The pressure at which the mean nearest-neighbour distance of Zr3Hf3Al6C10 (P3m1) reaches 2.1383 Å, within 0.0020 Å, is sought here by calculations with PET-OMat-S in UPET 0.3.1. The settings considered here are restricted to 0, 2.5, 5 and 10 GPa.

Starting at 0 GPa, the calculation gives 2.1431 Å.

It is known that pressure usually brings the atoms closer together. With the current value too high, the calculation was therefore repeated at 2.5 GPa, which yielded 2.1342 Å.

The target of 2.1383 Å lies between the results for the neighbouring settings 0 GPa and 2.5 GPa, but neither result falls within the tolerance. The closest is 2.5 GPa, with 2.1342 Å. Linear interpolation between the two results places the target at about 1.3 GPa.